**Search over pressure for a specified volume per atom of WAsBr (P-6m2)**

The task is to find the pressure at which the volume per atom of WAsBr (P-6m2) reaches 19.47 Å³, to within 0.06 Å³. Calculations with rev-vdW-DF2 in VASP are used to answer it. Calculations can only be run at the following settings: 0, 1, 2 and 4 GPa.

A first calculation at 0 GPa yields 19.84 Å³.

The value so far is too high. Since pressure lowers the volume per atom, the next setting is 1 GPa, on the side this indicates. It gives 19.49 Å³. That lies within tolerance, and no further runs are needed.